My question here is which of 12 point defects in crystals that contain germanium reaches a gap between filled and empty levels of 1.825 eV, with a tolerance of 0.200 eV. I answered it by calculating candidates one after another with HSE06 in the unnamed plane-wave code.

The following table summarises the change in volume per atom of each candidate, taken from calculations carried out earlier.

```
candidate  crystal structure                      defect  change in volume (%)
CaGe2O5                  P-1                      10% Se                 8.672
ZnGeO3                   R3c   S-doped, cell of 40 atoms                 3.664
ZnGeN2                Pna2_1   F-doped, cell of 32 atoms                 0.984
CaTiGeO5                C2/c  Ga-doped, cell of 32 atoms                 1.185
CuIrGeS4                Imma  Al-doped, cell of 28 atoms                -0.107
MgGeO3                   R-3                     4.17% S                 3.872
GeSe2                  I-42d  Sn-doped, cell of 48 atoms                 0.161
Ge2N2O                Cmc2_1                     12.5% P                 3.510
Cu2GeTeS2               Imm2   P-doped, cell of 30 atoms                -0.141
GeSn4Te5                  I4  Pb-doped, cell of 40 atoms                 1.142
Ge                  P4_32_12  Co-doped, cell of 48 atoms                -0.864
Ge3N4                 P6_3/m  Te-doped, cell of 28 atoms                 1.351
```

Earlier results for point defects in crystals that contain germanium show that those with a larger change in volume per atom mostly have a larger gap between filled and empty levels. I use this to guide the choice of the next candidate.

For CaGe2O5 with 10% Se, the first candidate, I obtain 3.257 eV. Too high. The next choice is therefore MgGeO3 with 4.17% S, with a smaller change in volume per atom of 3.872 %. Its result is 4.731 eV. The result for MgGeO3 with 4.17% S does not follow the rule of thumb and lies further from the target. The change in volume per atom is therefore not the only factor, and I continue. As the value is too high, I went on to Co-doped Ge, whose change in volume per atom of -0.864 % is smaller. The calculation gives 0.000 eV. From the last two results, a linear estimate gives a change in volume per atom of about 0.963 % for the target. The candidate left with the closest change in volume per atom is F-doped ZnGeN2 (0.984 %), and it gives 3.091 eV. The straight line through the previous two points meets the target at a change in volume per atom near 0.227 %. I chose Sn-doped GeSe2, at 0.161 %, as the nearest remaining candidate and found 1.878 eV. This crystal is the one sought, and five runs were enough to find it.